### Setting the minimum direct gap of GaAlN2 (P3m1) through the pressure

The task is to find the pressure at which GaAlN2 (P3m1) has a minimum direct gap of 2.99 eV, within 0.01 eV. I use PBE calculations in PySCF for it. The geometries are those relaxed with PBEsol, a separate step with another method. Keep in mind that the setup allows 0, 2.5, 5 and 7.5 GPa and nothing else.

The first result, at 0 GPa, is 2.82 eV.

A value below the target came from the very first run, which used an extreme setting. Only the settings on the opposite side are left, and 5 GPa is tried next, giving 2.99 eV.

This lies within the tolerance, so I stop the search.